Which of the 11 point defects in crystals that contain arsenic reaches a change in volume per atom of 1.056 %, within 0.200 %? We answer this by calculating candidates one at a time with PBE in GPAW 26.7.0. The table below lists the distance to the site's neighbours of each candidate, taken from earlier calculations.

```
candidate    crystal structure                      defect  mean distance to neighbours (Å)
ZnGeAs2                  I-42d  Se-doped, cell of 32 atoms                             2.58
SnAs                 rock salt                    12.5% Sb                             2.98
AlGa2As3                    Pm  Te-doped, cell of 24 atoms                             2.72
Nb4AsP3                     C2                    6.25% Hf                             2.61
Al8As5P3                    Cm  Se-doped, cell of 32 atoms                             2.56
In5As2P3                  Imm2                      10% Zn                             2.46
AlIn2As2P                   Cm                    16.7% Si                             2.54
Zr2Fe2AsI                  R3m  Pb-doped, cell of 24 atoms                             2.87
Al4Ga3As7                  R3m  Sn-doped, cell of 42 atoms                             2.67
Al3Ga2InAs6                 Cm   C-doped, cell of 24 atoms                             2.12
Cu3AsSe4                 I-42m  Sn-doped, cell of 32 atoms                             2.60
```

Within point defects in crystals that contain arsenic, earlier results link a larger distance to the site's neighbours to a larger change in volume per atom in most cases. This relation shapes the choice of candidates.

The search begins with Sn-doped Al4Ga3As7, with a change in volume per atom of 1.924 %.

That is too high, so the next candidate should have a smaller distance to the site's neighbours. We chose Sn-doped Cu3AsSe4, whose distance to the site's neighbours is 2.60 Å, and it gives 0.919 %.

With this value inside the tolerance, the search is complete and this crystal is the answer.